Calculations with r2SCAN in the unnamed plane-wave code are used to find the biaxial strain in the (001) plane at which the minimum direct gap of BaSrZrTiO6 (Pmm2) comes to 3.001 eV, within 0.020 eV. Calculations can be run only at the settings 0, +1.5, +3 and +4.5 %, so the answer has to be taken from among these values.

At 0 %, the first run yields 3.234 eV. The first run used a setting at one end of the available range, and its result was too high. Only settings on one side of it remain, so the next run uses +3 %, which gives 2.994 eV. The target, 3.001 eV, is reached within the tolerance, so the search ends. By interpolation between the runs, the setting for exactly 3.001 eV is about +2.91 %.